Goal: a strain normal to the plane of 0.8 % for Hf5CN4 (R-3m), within 0.2 %, by tuning the biaxial strain in the (0001) plane. Calculations: SevenNet-0 in SevenNet 0.13.0. Runs are possible at -1.5, -0.75, +0.75 and +1.5 % and at no other setting.

The first run, at +0.75 %, gives -0.9 %. Result is too low. From physics, a crystal that is stretched in a plane usually gets thinner across it. Next I ran -0.75 %, and it gave 0.8 %. That meets the target: -0.75 % gives 0.8 %, after two runs in total.